Which of 8 point defects in crystals that contain tantalum has a substitution energy of 3.907 eV, within 0.100 eV? The substitution energy is calculated with MACE-MPA-0 in MACE 0.3.16, one candidate at a time.

Earlier calculations give the following values of change in volume per atom for the candidates.

<table>
<tr><th>candidate</th><th>crystal structure</th><th>defect</th><th>change in volume (%)</th></tr>
<tr><td>TaMoN2</td><td>P3m1</td><td>W-doped, cell of 32 atoms</td><td>0.0</td></tr>
<tr><td>ZrTa2C3</td><td>P-3m1</td><td>Hf-doped, cell of 24 atoms</td><td>-0.4</td></tr>
<tr><td>TaB2</td><td>P6/mmm</td><td>Ti-doped, cell of 24 atoms</td><td>-0.6</td></tr>
<tr><td>ZrTa4C5</td><td>I4/m</td><td>N-doped, cell of 30 atoms</td><td>-0.2</td></tr>
<tr><td>Ta4C3</td><td>R3m</td><td>Cl-doped, cell of 28 atoms</td><td>3.0</td></tr>
<tr><td>TaCr3CN3</td><td>P3m1</td><td>Si-doped, cell of 32 atoms</td><td>2.4</td></tr>
<tr><td>ScTaMo4</td><td>F-43m</td><td>W-doped, cell of 24 atoms</td><td>-0.6</td></tr>
<tr><td>TiTa3Al2C2</td><td>P3m1</td><td>B-doped, cell of 32 atoms</td><td>0.9</td></tr>
</table>

Earlier results for point defects in crystals that contain tantalum show that those with a larger change in volume per atom mostly have a higher substitution energy. This guides the choice of candidates.

First, Ti-doped TaB2 is calculated, with a substitution energy of -1.540 eV. This is too low, so a crystal with a larger change in volume per atom is taken next: Si-doped TaCr3CN3, with 2.4 %. It gives 1.537 eV. The last value is too low. Choosing a larger change in volume per atom leads to Cl-doped Ta4C3, with a change in volume per atom of 3.0 %, which gives 3.860 eV. With a result this close to 3.907 eV, this crystal is the one looked for, and the search is complete.